Which of 14 films that contain magnesium has an ionisation energy of 6.043 eV, within 0.100 eV? We calculate the ionisation energy for one candidate at a time with r2SCAN in VASP. Before these calculations, all structures were relaxed with PBEsol.

Earlier calculations give the band gap of each candidate, as listed below.

\begin{tabular}{lrrr}
\hline
candidate & crystal structure & film & band gap (eV) \\
\hline
MgZnPI(11-20) & P3m1 & 8.5 Å & 2.1 \\
Mg3Te2S(11-20) & P3m1 & 6.5 Å & 2.8 \\
Mg5SeS4(11-20) & R3m & 8.1 Å & 3.7 \\
Mg2ZnO3(001) & I4/mmm & 6.3 Å & 2.7 \\
Mg2Cd3O5(110) & – & 9 Å, Mg at the surface & 1.3 \\
MgSe(11-20) & wurtzite & 6.3 Å & 3.5 \\
KMgSb(10-10) & P6\_3mc & 4.2 Å & 1.2 \\
MgO2(11-20) & R-3m & 6.3 Å & 3.0 \\
CaMg2Bi2(0001) & P-3m1 & 15.2 Å & 1.2 \\
MgHgTeSe(11-20) & R3m & 11.1 Å & 1.3 \\
MgZn3O4(010) & Cm & 4.9 Å & 2.3 \\
MgTe(10-10) & wurtzite & 11.9 Å & 3.1 \\
MgCdSe2(11-20) & R3m & 8.5 Å & 2.5 \\
Mg3NiC4(010) & Immm & 4.3 Å & 0.7 \\
\hline
\end{tabular}

Looking at earlier results for films that contain magnesium, a larger band gap usually comes with a higher ionisation energy. The search makes use of this.

1. The search opens with Mg2Cd3O5(110), and its ionisation energy is 5.612 eV.
2. The last result is too low, which points to a crystal with a larger band gap. For MgZn3O4(010), with 2.3 eV, we get 5.994 eV.

That settles it: this is the crystal the search set out to find.